The aim is to find the biaxial strain in the (11-20) plane that brings the volume per atom of Nb4VC5 (R-3m) to 10.660 Å³, within 0.030 Å³. Each run is a PBEsol calculation in the unnamed plane-wave code. For reference, the available settings are -1, 0, +1 and +2 %, and no others.

We begin at -1 %, which gives 10.435 Å³. So far the result is too low, and stretching a crystal usually gives it more volume. The search therefore continues with +1 %, and the value becomes 10.718 Å³. Between -1 % and +1 % the value passes the target, so 0 % is tried next and gives 10.575 Å³. The search stops here with no setting found. The target of 10.660 Å³ falls between the results for the neighbouring settings 0 % and +1 %, but both miss the tolerance. The closest result is 10.718 Å³, for +1 %. Between them, a straight line reaches the target at about +0.6 %.